Finding the biaxial strain in the (0001) plane that gives Cd2AsCl (R3m) a target volume per atom

The question is at which biaxial strain in the (0001) plane the volume per atom of Cd2AsCl (R3m) reaches 29.028 Å³, within 0.040 Å³. I approached it with PBEsol calculations in VASP. Please keep in mind that only 0, +0.8, +1.6 and +2.4 % can be computed. Intermediate settings are not accessible.

At 0 %, the calculation gives 28.790 Å³. Because stretching a crystal usually gives it more volume, and the current value is too low, the appropriate next step is +1.6 %. The run there gives 29.269 Å³. A straight line through the last two runs reaches the target at about +0.79 %. The nearest available setting is +0.8 %, which gave 29.024 Å³. With the result inside the tolerance, the search stops at this point.